The pressure at which SnS2 (CdI2 type) has a mean nearest-neighbour distance of 2.567 Å (tolerance 0.001 Å) is determined from a series of PET-MAD-S 1.6+D3(BJ) calculations with UPET 0.3.1. Calculations are available only at 0, 0.5, 1 and 1.5 GPa.

Run 1: 0 GPa, result 2.570 Å.
It is known that pressure usually brings the atoms closer together. As the value so far is too high, the search continued with 1 GPa. The result was 2.564 Å.
A straight line through the last two results puts the target near 0.50 GPa. At 0.5 GPa, the nearest setting available, the value is 2.567 Å.
This satisfies the tolerance for the target value 2.567 Å, and the search ends after three runs.